Which of 10 films with (11-20) faces reaches an electron affinity of 3.42 eV within 0.04 eV? We answer this by calculating each candidate in turn with PBEsol in PySCF. The structures come from a prior relaxation with PBE.

Each candidate already has a calculated band gap, shown in the table.

```
candidate           crystal structure             film  band gap (eV)
Si3Sn(11-20)                      R3m  6.1 Å, H-capped           1.41
GeSn2Te2Se(11-20)                P3m1            6.5 Å           0.49
SnPb2TeS2(11-20)                 P3m1            8.7 Å           0.89
Hg3TeSeS(11-20)                  P3m1            8.9 Å           0.71
InAlSb2(11-20)                    R3m            9.1 Å           0.80
AlIn4Sb3As2(11-20)                R3m            9.0 Å           0.75
Cd2SeS(11-20)                     R3m            8.6 Å           1.46
AlBSbAs(11-20)                    R3m            3.9 Å           1.26
AlInSbAs(11-20)                   R3m            6.6 Å           0.28
Pb3SeS2(11-20)                  P-3m1            8.6 Å           1.24
```

The search draws on earlier results for films with (11-20) faces, in which the electron affinity is mostly smaller where the band gap is larger. The search starts with AlInSbAs(11-20) and yields 4.61 eV. Since the value lies above the target, we choose a larger band gap and calculate Pb3SeS2(11-20) (1.24 eV), which gives 3.45 eV. It is the crystal the search is after, so no further candidate is checked.